Searching crystals of three elements for a wanted formation energy

The task: among 10 crystals of three elements, find a crystal with a formation energy of −1.064 eV/atom, within 0.050 eV/atom. SIESTA with WC calculates one candidate after another. The following table shows the mean atomic mass, known in advance for every candidate.

| candidate | structure | mean atomic mass (u) |
|---|---|---|
| Sn3Te2Se | I4/mmm | 115.1 |
| CaHI | P6_3/mmc | 56.0 |
| AlNi2W | Heusler | 82.1 |
| In4CuAu | P4/mmm | 120.0 |
| MgPbN2 | R-3m | 64.9 |
| InAg4Bi | R3 | 125.9 |
| Cr2CuSe4 | spinel | 69.1 |
| BaCu2O2 | I4_1/amd | 59.3 |
| ZrMo3N4 | P2/m | 54.4 |
| TaNb3Sb4 | Pmm2 | 118.3 |

Earlier results for crystals of three elements guide the search. In these crystals, the formation energy is mostly higher when the mean atomic mass is higher.

The search starts with InAg4Bi, whose formation energy comes out as 0.026 eV/atom. Too high, so we pick a crystal with a lower mean atomic mass, namely Cr2CuSe4 at 69.1 u. It yields −0.456 eV/atom. A lower mean atomic mass should bring the value down, so we try ZrMo3N4 (54.4 u) and find −1.053 eV/atom. This crystal is therefore the one the search looks for.